Log: screening crystals that contain carbon by mean nearest-neighbour distance

I want to find which of 12 crystals that contain carbon has a mean nearest-neighbour distance of 2.273 Å, within 0.030 Å. I calculate the mean nearest-neighbour distance for one candidate at a time with PBEsol in the unnamed plane-wave code.

The mean atomic mass is already known for every candidate and is listed below.

| candidate | mean atomic mass (u) |
|---|---|
| Sn3C (Pm) | 92 |
| ZrTaC2 (P-3m1) | 74 |
| TiMoSiC (P6_3mc) | 46 |
| ZrTa2C3 (P2_1/m) | 82 |
| CuCSN (R3m) | 30 |
| YbC6 (P6_3/mmc) | 35 |
| TiTa2AlC2 (P6_3/mmc) | 77 |
| Ta2Mo2C3 (R3m) | 84 |
| Zr4As4C (I4/mmm) | 75 |
| CrMoC2 (P4/mmm) | 43 |
| Si3Ge4SnC8 (Fmm2) | 37 |
| TaCr3CN3 (P3m1) | 49 |

Earlier results for crystals that contain carbon show that those with a higher mean atomic mass mostly have a larger mean nearest-neighbour distance. I use this to choose the next candidate. First run: TiMoSiC, with a mean nearest-neighbour distance of 2.227 Å. That is too low, so next is a crystal with a higher mean atomic mass: TaCr3CN3, at 49 u. It gives 2.038 Å. The rule of thumb fails for TaCr3CN3: the result moved away from the target. There is more to it than the mean atomic mass. To bring the value up I chose ZrTaC2, whose mean atomic mass of 74 u is higher. Its result is 2.261 Å. That matches 2.273 Å within tolerance, so I have my crystal.